We search 11 crystals of four elements for one whose mean nearest-neighbour distance equals 2.724 Å within 0.030 Å. Each candidate requires a calculation with PET-OMat-S, carried out in UPET 0.3.1. Each candidate's mean atomic mass is available beforehand and is shown in the table.

```
candidate,structure,mean atomic mass (u)
SrCaAl2O6,P4/mmm,28
KIn2PC,P4mm,62
AlNiCuIr,Pmmm,85
HfGeSnC,R3m,95
AlGaAsN,R3m,46
Rb2HfCdSe4,P-6m2,97
Mg2ZnSe2S,Cmc2_1,51
ZrTi2V2N5,Cm,36
CrFeCo4Ge2,R-3m,61
AlIn4P2N3,R3m,59
MgHgTeSe,R3m,108
```

Since earlier results for crystals of four elements show that a higher mean atomic mass mostly comes with a larger mean nearest-neighbour distance, the candidates are chosen with this in mind. We begin with Mg2ZnSe2S, which gives 2.443 Å. This is too low, so a crystal with a higher mean atomic mass is chosen next: AlNiCuIr, with a mean atomic mass of 85 u. It gives 2.530 Å. Too low. We move to a higher mean atomic mass and take MgHgTeSe, whose mean atomic mass is 108 u. The result is 2.720 Å. The result falls within the tolerance, and the search among the crystals stops here after three runs.